**Biaxial strain in the (010) plane needed for a given strain normal to the plane in Sc2NbVAl4Sb4 (C222)**

We search for the biaxial strain in the (010) plane that brings the strain normal to the plane of Sc2NbVAl4Sb4 (C222) to 0.3 %. The tolerance is 0.1 %. All runs use PBEsol in VASP 6.6.1. Calculations can be done for -1.6, -0.8, +0.8 and +1.6 % and for no other setting.

We start at +0.8 %. The result is -0.3 %. The current value is too low. The next setting follows from physics, because a crystal that is stretched in a plane usually gets thinner across it. We choose -1.6 %. It yields 0.6 %. A linear estimate from the last two runs points to about -0.80 %. We run at -0.8 %, the closest setting available. The result is 0.3 %. The result lies within the tolerance. No further runs are needed.